Among 15 crystals that contain mercury, the aim is to find one with a band gap of 1.68 eV, within 0.10 eV, by calculating the band gap with TASK in GPAW for one candidate after another. Before these calculations, the structures were relaxed with another method, r2SCAN. The table below lists the mean atomic mass, already known, for each candidate.

```
candidate,mean atomic mass (u)
Cu4Hg2GeSnS8 (Amm2),69
Zn5HgTe5S (P3m1),100
CsYHgSe3 (Cmcm),110
ZnHgSe2 (Pmn2_1),106
Hg6Te3Se2S (P3m1),148
Zn2HgSe2S (Imm2),87
Cd2Hg2Te3Se (P3m1),136
Cu2HgGeS4 (I-42m),66
GaAgHg2Se2S2 (Fmm2),100
MgHgPb2As4 (I-4),117
MgHg3S4 (Pm),94
Hg2SeS (Cm),128
Sr2HgN2 (I4/mmm),81
Hg4Te3Se (P-4m2),158
HgF2 (fluorite),80
```

Among crystals that contain mercury, a higher mean atomic mass has mostly gone with a smaller band gap in earlier results, and this guides the search.

First comes ZnHgSe2, with a band gap of 1.02 eV. The value falls short, so the choice falls on a lower mean atomic mass: Zn2HgSe2S (87 u) yields 1.62 eV. Since this is within the tolerance of the target value, this crystal is the one that was looked for, found after two runs.